SevenNet-0 calculations in SevenNet are run on 15 films that contain zinc, one at a time, until one shows a surface energy of 0.60 J/m² within 0.05 J/m². Known mean nearest-neighbour distances from earlier calculations, one per candidate:

<table>
<tr><th>candidate</th><th>crystal structure</th><th>film</th><th>mean nearest-neighbour distance (Å)</th></tr>
<tr><td>MgZnO2(100)</td><td>Pmmn</td><td>6.0 Å</td><td>1.9669</td></tr>
<tr><td>Zn3Hg2Se5(100)</td><td>Imm2</td><td>8.2 Å</td><td>2.4866</td></tr>
<tr><td>Zn2CdS3(110)</td><td>Cmc2_1</td><td>5.8 Å</td><td>2.3328</td></tr>
<tr><td>CaZn2Sb2(10-11)</td><td>P-3m1</td><td>10.4 Å</td><td>2.7713</td></tr>
<tr><td>MgZnNF(11-20)</td><td>P-6m2</td><td>7.0 Å</td><td>1.9440</td></tr>
<tr><td>ScZnAlO4(11-20)</td><td>R3m</td><td>8.0 Å</td><td>1.9080</td></tr>
<tr><td>MgZnF4(100)</td><td>Cmmm</td><td>6.7 Å</td><td>1.9851</td></tr>
<tr><td>ZnAl3FeNi3(110)</td><td>P4mm</td><td>10.3 Å</td><td>2.4379</td></tr>
<tr><td>ZnGeN2(11-20)</td><td>R3m</td><td>4.8 Å</td><td>1.8473</td></tr>
<tr><td>Zn2TeSe(11-20)</td><td>P3m1</td><td>6.3 Å</td><td>2.4811</td></tr>
<tr><td>Zn2Al3(001)</td><td>C2/m</td><td>11.9 Å</td><td>2.7590</td></tr>
<tr><td>ZnO(10-10)</td><td>wurtzite</td><td>5.6 Å</td><td>1.9005</td></tr>
<tr><td>ZnHgS2(11-20)</td><td>R3m</td><td>5.9 Å</td><td>2.3611</td></tr>
<tr><td>Zn2GaNO2(100)</td><td>Cmc2_1</td><td>9.6 Å</td><td>1.9360</td></tr>
<tr><td>Zn4HgS5(11-20)</td><td>R3m</td><td>3.8 Å</td><td>2.2991</td></tr>
</table>

Earlier results for films that contain zinc show that those with a larger mean nearest-neighbour distance mostly have a lower surface energy. This guides the choice. For CaZn2Sb2(10-11), the first candidate, the calculated surface energy is 0.28 J/m². To raise the value, the next choice has a smaller mean nearest-neighbour distance: Zn2TeSe(11-20), with 2.4811 Å, giving 0.20 J/m². The result for Zn2TeSe(11-20) moved away from the target, against the rule of thumb, so the mean nearest-neighbour distance is not all that counts. The search continues. Since the value falls short of the target, we pick Zn4HgS5(11-20), with a smaller mean nearest-neighbour distance of 2.2991 Å. Its result is 0.26 J/m². The last result is below the target, so MgZnF4(100) follows, whose mean nearest-neighbour distance of 1.9851 Å is smaller. It yields 0.40 J/m². Since the value falls short of the target, we pick ZnGeN2(11-20), with a smaller mean nearest-neighbour distance of 1.8473 Å. Its result is 1.12 J/m². A straight line through the two latest results reaches the target at a mean nearest-neighbour distance near 1.9468 Å. MgZnNF(11-20) has the closest mean nearest-neighbour distance of the remaining crystals, 1.9440 Å, and yields 0.63 J/m². This crystal is the match, and the search concludes.